Finding, among crystals of space group P-43m, a crystal that meets a required maximum zone-centre phonon frequency without LO shift

Among 12 crystals of space group P-43m, we look for one whose maximum zone-centre phonon frequency without LO shift comes to 538 cm⁻¹ within 10 cm⁻¹, calculating the maximum zone-centre phonon frequency without LO shift with PBE in CP2K 2026.2 for one candidate after another.

Previous calculations have already established the volume per atom of the candidates, and these values are listed here.

| candidate | volume per atom (Å³) |
|---|---|
| SrLi3ScTe4 | 34.0 |
| Ge7Sn | 25.6 |
| KSrIn3P4 | 30.9 |
| ZnCd3Te4 | 34.9 |
| SnC7 | 8.1 |
| Al4Sb3As | 28.6 |
| GaIn3Sb4 | 35.2 |
| Si3Sn5 | 30.3 |
| Ga4PN3 | 13.9 |
| Si3Ge4Sn | 23.8 |
| SiGe7 | 23.5 |
| ZnCd3S4 | 24.8 |

Earlier results for crystals of space group P-43m show that those with a larger volume per atom mostly have a lower maximum zone-centre phonon frequency without LO shift. This guides the choice among the candidates.

A first calculation, for ZnCd3Te4, gives 142 cm⁻¹.

The value is below the target, and the next candidate is therefore SiGe7, whose volume per atom of 23.5 Å³ is smaller. Its result is 360 cm⁻¹.

The last two results, read as a straight line, place the target at a volume per atom of about 14.2 Å³. This points to Ga4PN3, the nearest of the remaining candidates at 13.9 Å³, which gives 535 cm⁻¹.

The value lies within the tolerance, so this is the crystal the search was meant to find.